The task is to find the biaxial strain in the (0001) plane that brings the density of ZnO (wurtzite) to 5.598 g/cm³, within 0.008 g/cm³. Each run is a calculation with PET-MAD-S 1.6 in UPET 0.3.1. Only the settings 0, +1.2, +2.4 and +3.6 % are available for the calculations.

A first calculation at 0 % yields 5.725 g/cm³. The value so far is too high. We know that stretching a crystal usually lowers its density. This tells us which side to search. The next setting is +1.2 %, and it gives 5.660 g/cm³. We draw a straight line through the last two results. It meets the target near +2.3 %. We run at +2.4 %, the closest setting, and get 5.603 g/cm³. The result agrees with the target 5.598 g/cm³ within the tolerance. We stop after three runs.